The number of layers at which the band gap of HfSe2 (CdI2 type) reaches 1.050 eV, within 0.010 eV, is sought here by calculations with GLLB-SC in GPAW. Prior to these calculations, the structures were relaxed with PBE+D3(BJ). The settings considered here are restricted to 1, 2, 3 and 5 layers.

The search is begun at 2 layers, where 1.118 eV is found. Since the value is too high and the direction of change is not yet known, a second calculation is carried out at 5 layers, yielding 1.006 eV. The target lies between the results at 2 layers and 5 layers, so 3 layers is tried next, giving 1.056 eV. This lies within the tolerance, and the search was concluded after three runs.

All runs described above are listed in the table below in the order in which they were performed.

```
layers  band gap (eV)
2               1.118
5               1.006
3               1.056
```